This entry records the search for the biaxial strain in the (110) plane at which the density of RhRu3 (Cu3Au type) reaches 12.42 g/cm³, within 0.03 g/cm³. Each run is a PET-MAD-S 1.6 calculation performed in UPET. Calculations are available only at the following settings: 0, +1, +2 and +3 %.

A first calculation at +2 % returns 12.07 g/cm³. So far the result is too low. It is known that stretching a crystal usually lowers its density. The search therefore moves to 0 %, which yields 12.42 g/cm³. The deviation from the target is within the tolerance, and the search stops here.